The task is to identify which of 14 crystals of three elements has an effective electron mass of 0.497 mₑ, within 0.030 mₑ. The effective electron mass is calculated for one candidate at a time with PBEsol in Quantum ESPRESSO. The following table summarises the minimum direct gap of the candidates, taken from earlier calculations.

<table>
<tr><th>candidate</th><th>structure</th><th>minimum direct gap (eV)</th></tr>
<tr><td>GaAl3N4</td><td>P3m1</td><td>3.278</td></tr>
<tr><td>CaSn2O5</td><td>C2/c</td><td>1.623</td></tr>
<tr><td>Cd2TeSe</td><td>P-4m2</td><td>0.369</td></tr>
<tr><td>BaMg2P2</td><td>P-3m1</td><td>1.699</td></tr>
<tr><td>Na2Be3S4</td><td>P-6m2</td><td>2.329</td></tr>
<tr><td>NaScO2</td><td>I4_1/amd</td><td>3.530</td></tr>
<tr><td>MgHgS2</td><td>P3m1</td><td>0.696</td></tr>
<tr><td>Ge2SiN4</td><td>R3m</td><td>1.900</td></tr>
<tr><td>TlTcO4</td><td>I4_1/a</td><td>2.222</td></tr>
<tr><td>BaLi2O2</td><td>I4_1/amd</td><td>2.757</td></tr>
<tr><td>Al2SiO5</td><td>Pnma</td><td>5.242</td></tr>
<tr><td>NaGaSe2</td><td>I-42d</td><td>1.731</td></tr>
<tr><td>MgPbSe2</td><td>R-3m</td><td>0.822</td></tr>
<tr><td>KMgF3</td><td>cubic perovskite</td><td>7.444</td></tr>
</table>

The selection relies on a trend seen in earlier results for crystals of three elements: those with a larger minimum direct gap mostly have a larger effective electron mass.

1. The first candidate is Cd2TeSe, whose effective electron mass comes out as 0.041 mₑ.
2. With the result too low, a candidate with a larger minimum direct gap is selected, namely GaAl3N4 at 3.278 eV. It yields 0.272 mₑ.
3. The result lies below the target, so Al2SiO5 is taken next because of its larger minimum direct gap of 5.242 eV. It gives 0.416 mₑ.
4. Since the result falls short of the target, the next candidate should have a larger minimum direct gap. This is KMgF3 (7.444 eV), which gives 0.510 mₑ.

This crystal matches the target of 0.497 mₑ within the tolerance. The search ends after four runs.